Among 9 crystals that contain platinum, we look for one whose effective hole mass lies within 0.09 mₑ of 0.39 mₑ. The calculations use VASP at the PBEsol level, one candidate at a time. Values of minimum direct gap from earlier calculations are available for all candidates:

| candidate | structure | minimum direct gap (eV) |
|---|---|---|
| Li2PtCl6 | Fm-3m | 1.488 |
| Pt4Se3S5 | Cm | 0.886 |
| PtSn3Se2S6 | C2 | 0.813 |
| Na2PtS2 | Immm | 1.470 |
| HfPtSi | half-Heusler | 2.137 |
| PtS | P4_2/mmc | 0.456 |
| SrPtTeO6 | P312 | 2.344 |
| Li8PtO6 | R-3 | 2.184 |
| AlAuPt2F12 | P-1 | 0.920 |

Earlier results for crystals that contain platinum show that those with a larger minimum direct gap mostly have a larger effective hole mass, and this guides the choice of the next candidate.

The first candidate is Na2PtS2, with a calculated effective hole mass of 1.09 mₑ. The result lies above the target. We therefore move to a smaller minimum direct gap and try AlAuPt2F12 (0.920 eV), which gives 2.92 mₑ. The rule of thumb fails for AlAuPt2F12, whose result lies further from the target. The minimum direct gap alone does not decide the outcome, and the search carries on. Since the value is too high, PtS is tried next because of its smaller minimum direct gap of 0.456 eV. Its result is 0.33 mₑ. This crystal meets the target of 0.39 mₑ, which concludes the search after three runs.